Tuning the mean nearest-neighbour distance of MoP (WC type) by share of P replaced by C

We look for the share of P replaced by C that brings the mean nearest-neighbour distance of MoP (WC type) to 2.4341 Å, within 0.0100 Å, calculating each setting with PET-OMAD-S in UPET. Only the settings 0, 33.3, 66.7 and 100 % are available, so the search is limited to these values.

We start at 100 % and get 2.1809 Å. The value from the first run, made at the extreme setting, is too low. With only one direction left, we take 33.3 % next. The result is 2.3383 Å.

This moved in the right direction, though not far enough. The next run is further on, at 0 %, and gives 2.4385 Å. This meets the target of 2.4341 Å within the tolerance. The search is complete. Interpolated between the results, the setting for exactly 2.4341 Å is about 1.5 %.